**Choosing among crystals of the WC type by phonon-limited resistivity at 300 K**

The task is to find, among 13 crystals of the WC type, one with a phonon-limited resistivity at 300 K of 3.9 μΩ cm within 0.5 μΩ cm. Candidates are calculated one after another using r2SCAN in the unnamed plane-wave code.

The following table gives the Drude plasma energy for each candidate, as found in earlier calculations.

```
candidate  Drude plasma energy (eV)
VS                             4.60
AgPd                           6.44
LiAg                           7.75
RhRu                           7.72
TiAl                           4.80
WGe                            3.59
WSi                            3.90
IrRu                           8.24
CuAg                           8.76
WP                             6.01
CdPd                           6.81
WC                             3.12
LiPd                           6.27
```

Previous work on crystals of the WC type shows that a higher Drude plasma energy mostly comes with a lower phonon-limited resistivity at 300 K, which gives us a sensible order in which to try the candidates.

Our first candidate, WP, gives 10.3 μΩ cm.

Since the value is too high, we try CdPd, whose Drude plasma energy is higher at 6.81 eV. The result is 5.7 μΩ cm.

The last two results, joined by a straight line, point to a Drude plasma energy near 7.12 eV. We therefore try RhRu (7.72 eV), the nearest remaining candidate, and obtain 10.4 μΩ cm.

This result for RhRu goes against the rule of thumb, moving away from the target. The Drude plasma energy is evidently not the only factor, so the search goes on. Since the value is too high, we try CuAg, whose Drude plasma energy is higher at 8.76 eV. The result is 3.9 μΩ cm.

That is within the tolerance, so the search ends here after four runs.